Task: find the biaxial strain in the (0001) plane at which the strain normal to the plane of GaPO4 (P3_121) reaches 0.39 %, within 0.08 %. Calculations use PBE in VASP. Only -1.5, -0.75, +0.75 and +1.5 % are available as settings for the runs.

The initial calculation is made at +1.5 % and returns -0.76 %.
Status: the value is too low. It is known that a crystal that is stretched in a plane usually gets thinner across it. Setting -0.75 % lies on the side this indicates, and its result is 0.38 %.
This agrees with the target within tolerance, which ends the search.